For SiC (P6_3mc), the minimum direct gap depends on strain along [0001] under uniaxial stress. Which value gives 3.35 eV, within 0.01 eV? PBE calculations in the unnamed plane-wave code decide. Only a limited set of settings is available. It consists of 0, +1, +2 and +3 %.

The first run, at +2 %, gives 3.26 eV. Too low, then. With one run, the direction is not yet clear. We try +1 % next and get 3.30 eV. Draw a straight line through the last two results. It hits the target at about −0.3 %. We run the nearest setting, 0 %, and get 3.34 eV. It meets the tolerance. In total the search took three runs.

All runs so far appear in the next table. They are given in the order in which they were made.

| strain (%) | minimum direct gap (eV) |
|---|---|
| 2 | 3.26 |
| 1 | 3.30 |
| 0 | 3.34 |